There are 8 crystals of space group P2_1 that contain nitrogen to choose from, and the one wanted has a formation energy of 0.412 eV/atom, to within 0.060 eV/atom. Its formation energy is found by calculations with r2SCAN in VASP, done for one candidate after another.

For every candidate, the mean atomic mass is already available, as shown below.

```
candidate  mean atomic mass (u)
SiGeN2O                      29
Zn3MoN4                      44
Pt2AsN3                      85
Sn2PN3                       52
Pt2BiN3                     107
Ge2PN3                       36
Pt2SbN3                      92
Mg2SiGeN4                    26
```

For crystals of space group P2_1 that contain nitrogen, previous calculations suggest that a higher mean atomic mass usually goes together with a higher formation energy. The search made use of this trend.

Starting with Zn3MoN4, the formation energy comes out as −0.236 eV/atom. The result lies below the target, so Pt2AsN3 is tried next, as its mean atomic mass is higher (85 u). It gives 0.320 eV/atom. The last two results give a straight line. The target lies at a mean atomic mass of about 92 u. Of the candidates left, Pt2SbN3 is closest (92 u). It gives 0.435 eV/atom. Since this lies within the tolerance, this crystal is the one being searched for.